Steering the density of Nb3Ir (Pm-3n) with the biaxial strain in the (001) plane

At what biaxial strain in the (001) plane does the density of Nb3Ir (Pm-3n) reach 11.376 g/cm³, within 0.040 g/cm³? Calculations with PBEsol in VASP 6.6.1 answer the question. Runs were possible at a fixed set of values, namely -2.4, -1.2, 0, +1.2 and +2.4 %.

A first run at 0 % returns 11.741 g/cm³.

A known effect guides the next step: stretching a crystal usually lowers its density. The value so far is too high. So the search moves to +2.4 %. That run gives 11.350 g/cm³.

That is within the tolerance, so the search ends here.